Question: at which biaxial strain in the (001) plane does the strain normal to the plane of W3Mo4 (Fmmm) reach -0.7 %, within 0.1 %? We answer this with PBE calculations in VASP 6.6.1. The list of possible settings is fixed: -1.6, -0.8, +0.8 and +1.6 %. Runs at other settings are not possible.

The first run, at -0.8 %, gives 0.7 %. So far the result is too high. From physics, a crystal that is stretched in a plane usually gets thinner across it. The next setting is chosen on the side this points to. +0.8 % gives -0.7 %. That is close enough to -0.7 %. We stop after two runs.